## Search among crystals of space group I4mm for a given density

Which of the 16 crystals of space group I4mm reaches a density of 4.659 g/cm³, within 0.300 g/cm³? To answer this, r2SCAN calculations in the unnamed plane-wave code are run for one candidate at a time.

The table below lists the mean atomic mass, already known, for each candidate.

| candidate | mean atomic mass (u) |
|---|---|
| KNa2CuO2 | 30.10 |
| SrMnOsO4 | 56.68 |
| K2Na2IClO | 43.22 |
| TiNbMo | 78.91 |
| YBiTeO2 | 91.50 |
| HfTiSn2O6 | 55.98 |
| TaVSe5 | 89.54 |
| InNiAg | 93.79 |
| TiTaNbN3 | 60.62 |
| KNa2AgO2 | 37.49 |
| BaCa3Cl4F4 | 39.61 |
| ZrHfTi2Pb4O12 | 69.31 |
| Cs2SnI5Br | 122.10 |
| LaAl3Au | 83.37 |
| KNa2AuO2 | 52.34 |
| LaNi2SiPb | 98.32 |

Among crystals of space group I4mm, a higher mean atomic mass has mostly gone with a higher density in earlier results. The choice of candidates follows this trend.

The first candidate is HfTiSn2O6, with a density of 6.786 g/cm³.

Since the result is above the target, the next candidate has a lower mean atomic mass. The choice is KNa2CuO2 (30.10 u), which gives 2.984 g/cm³.

A straight line through the last two results puts the target at a mean atomic mass of about 41.50 u. Of those left, K2Na2IClO comes nearest (43.22 u), and it gives 2.515 g/cm³.

The result for K2Na2IClO moved away from the target, against the rule of thumb, so the mean atomic mass is not all that counts. The search continues. With the result too low, KNa2AuO2 is chosen for its higher mean atomic mass of 52.34 u. It yields 4.788 g/cm³.

Here the search stops, since this crystal meets the target within the tolerance.